Calculations with PBEsol in GPAW 26.7.0 were used to find the share of Si replaced by Pb at which the mean nearest-neighbour distance of Si2GeSn (Pmm2) came to 2.5616 Å, to within 0.0300 Å. Runs were available for 0, 25, 50, 75 and 100 %, and only for these.

A first run was made at 75 %. It gave 2.6760 Å. Too high so far. The direction could not be told from one run, so a run at 25 % was added, which gave 2.4852 Å.

A straight line through the last two runs reached the target at about 45 %. The nearest available setting was 50 %, which gave 2.6395 Å. The search ended without a setting within the tolerance. Settings 25 % and 50 %, which were neighbours, gave results on either side of 2.5616 Å. 25 % came closest with 2.4852 Å. Linear interpolation between them placed the target at about 37 %.